We want to know the strain along [001] under uniaxial stress at which MnFeNi4Pt2 (C2/m) has a volume per atom of 12.774 Å³, to within 0.007 Å³. The runs below were done with PBE in Quantum ESPRESSO 7.5. Keep in mind that runs exist for 0, +0.75, +1.5 and +2.25 % only.

A first calculation at +2.25 % yields 12.793 Å³.

We know that stretching a crystal usually gives it more volume. With the value too high, the next run uses +1.5 % and gives 12.756 Å³.

The search ends without a match. Between +1.5 % and +2.25 % the result crosses 12.774 Å³, yet both miss the tolerance. +1.5 % comes closest, giving 12.756 Å³. By linear interpolation, the target would be reached near +1.86 %.